Finding the shear strain ε_xy at which ZnSe (zinc blende) reaches a target energy above the undeformed crystal

At which shear strain ε_xy does the energy above the undeformed crystal of ZnSe (zinc blende) reach 0.4 meV/atom, within 0.1 meV/atom? This question is answered by calculations with LDA in the unnamed plane-wave code. The setup permits calculations at +0.29, +0.57, +0.86, +1.14, +1.43, +1.71 and +2 %, and no other values can be chosen.

Starting at +1.43 %, the value comes out as 2.4 meV/atom. Because the current value is too high and the energy rises as the crystal is deformed further, the setting is moved accordingly. The run at +1.14 % gives 1.5 meV/atom. The direction is correct, yet the step was too small. We proceed to +0.86 % and obtain 0.9 meV/atom. The result approached the target but did not reach it. The next run, at +0.57 %, gives 0.4 meV/atom. At +0.57 % the value of 0.4 meV/atom is close enough to the target, and the search is complete.